### Selecting a crystal by band gap from among crystals of space group P6_3/mmc that contain oxygen

Which of the 13 crystals of space group P6_3/mmc that contain oxygen has a band gap of 3.083 eV, to within 0.100 eV? The band gap is calculated for one candidate at a time with r2SCAN in the unnamed plane-wave code. For reference, the table below lists the formation energy of every candidate, taken from earlier calculations.

```json
[
  {"candidate": "InCuO2", "formation energy (eV/atom)": -1.33},
  {"candidate": "LiLaO2", "formation energy (eV/atom)": -2.93},
  {"candidate": "LiInO2", "formation energy (eV/atom)": -1.83},
  {"candidate": "LiAlO2", "formation energy (eV/atom)": -2.73},
  {"candidate": "Ga2O3", "formation energy (eV/atom)": -2.01},
  {"candidate": "GaInO3", "formation energy (eV/atom)": -1.97},
  {"candidate": "SrNiO3", "formation energy (eV/atom)": -1.94},
  {"candidate": "LiScO2", "formation energy (eV/atom)": -3.08},
  {"candidate": "KTaO2", "formation energy (eV/atom)": -2.29},
  {"candidate": "MgO", "formation energy (eV/atom)": -2.91},
  {"candidate": "LiYO2", "formation energy (eV/atom)": -3.07},
  {"candidate": "NaTaO2", "formation energy (eV/atom)": -2.44},
  {"candidate": "AlInO3", "formation energy (eV/atom)": -2.55}
]
```

The choice of candidate is guided by earlier results for crystals of space group P6_3/mmc that contain oxygen: in these, the formation energy and band gap mostly move in opposite directions, so a higher formation energy points to a smaller band gap.

First, LiLaO2 is calculated, giving 3.583 eV. As the value exceeds the target, a crystal with a higher formation energy is chosen next. This is LiAlO2, at −2.73 eV/atom, and the result is 4.581 eV. Unexpectedly, LiAlO2 moves the result away from the target, indicating that more than the formation energy is at work. Further candidates are therefore calculated. Since the value is too high, GaInO3 is tried next because of its higher formation energy of −1.97 eV/atom. Its result is 2.221 eV. Drawing a straight line through the two most recent results points to a formation energy near −2.25 eV/atom. We therefore try KTaO2 (−2.29 eV/atom) and obtain 1.534 eV. The result for KTaO2 moved away from the target, contrary to the rule of thumb, so the formation energy does not determine the outcome on its own. The search continues. As the value falls short of the target, a crystal with a lower formation energy is chosen next. This is AlInO3, at −2.55 eV/atom, and the result is 3.037 eV. The value is close enough to 3.083 eV, so this is the crystal required.